Exercise: search 13 crystals that contain tin for a band gap of 0.6 eV. The tolerance is 0.1 eV. We calculate one candidate at a time with HSEsol in VASP. All crystal structures had been optimized with PBE before the calculations. The following table lists the mean atomic mass of each candidate, which is known beforehand.

```
candidate   structure  mean atomic mass (u)
SnO2           P3_221                  50.2
MgCdSn2O6          R3                  47.0
Ge2SnTeSe2       P3m1                  91.6
GeSnO4         P2_1/c                  42.6
Ge3Sn7Pb2        P3m1                 121.9
Ge4Sn3S7         C2/m                  62.2
Hf3SnO8          C2/m                  65.2
FeSnF4           Cmmm                  41.8
HgSnPN           P3m1                  91.1
ZnSnAs2          P3m1                  83.5
MgSnN2            R3m                  42.8
TiSi2SnO8        Pmmn                  29.2
SnPbBi2           R3m                 186.0
```

We can use a trend found in earlier results for crystals that contain tin. In these crystals, the band gap is mostly smaller where the mean atomic mass is higher. That guides our choice.

1. A first calculation for Ge3Sn7Pb2 yields a band gap of 0.0 eV.
2. Too low. Next comes Ge2SnTeSe2, with a lower mean atomic mass of 91.6 u. It yields 0.6 eV.

This lies within the tolerance. The search therefore stops at this crystal.